**Candidates for a target mean nearest-neighbour distance among crystals of space group P3m1**

The task is to find which of 13 crystals of space group P3m1 has a mean nearest-neighbour distance of 2.56 Å, within 0.03 Å. Single-candidate runs with LDA in VASP 6.6.1 are used.

The mean atomic mass of each candidate is already known:

| candidate | mean atomic mass (u) |
|---|---|
| AuSbTe2 | 143 |
| Ga4In4Se7S | 83 |
| SiGe3Pb2 | 110 |
| GePbCO | 77 |
| Re2Se3S | 107 |
| InAgAu3 | 163 |
| TiAl2Mo3C2 | 52 |
| B2AsN | 28 |
| TaNbCN | 75 |
| Ga7InN8 | 45 |
| WMo3N4 | 66 |
| HfMoCO | 76 |
| MgZn5Se6 | 69 |

The selection uses a trend seen in earlier results for crystals of space group P3m1: a higher mean atomic mass mostly comes with a larger mean nearest-neighbour distance.

Starting with GePbCO gives 2.03 Å. This is too low, so a crystal with a higher mean atomic mass is next: AuSbTe2, with a mean atomic mass of 143 u. It gives 2.75 Å. Linear estimate from the last two points: target at a mean atomic mass of about 126 u. Closest remaining candidate: SiGe3Pb2, at 110 u. Result: 2.58 Å. This crystal satisfies the tolerance for the target value 2.56 Å, which ends the search after three runs.